Calculations with PBE in VASP 6.6.1 are carried out on 14 crystals of space group Imma, one at a time, to find one with a volume per atom of 22.4 Å³, within 0.7 Å³. The mean atomic mass is already known for each candidate and is listed in the following table.

| candidate | mean atomic mass (u) |
|---|---|
| TiBH | 19.89 |
| SiC2 | 17.37 |
| Si2Sn | 58.29 |
| C | 12.01 |
| LiB2 | 9.52 |
| K | 39.10 |
| B | 10.81 |
| Mg2SnO4 | 33.05 |
| Al2Si | 27.35 |
| SiO | 22.04 |
| HfSi2 | 78.22 |
| ZrS2 | 51.78 |
| SiGe2 | 57.78 |
| HfPt2 | 189.55 |

Earlier results for crystals of space group Imma show that those with a higher mean atomic mass mostly have a larger volume per atom. This relation is used to guide the choice of candidates.

For TiBH, the first crystal considered, the calculation gives 8.4 Å³. As the result is too low, a candidate with a higher mean atomic mass is taken next. For SiGe2 (57.78 u), the calculation gives 22.6 Å³. This is the crystal that was sought, and the search concludes here.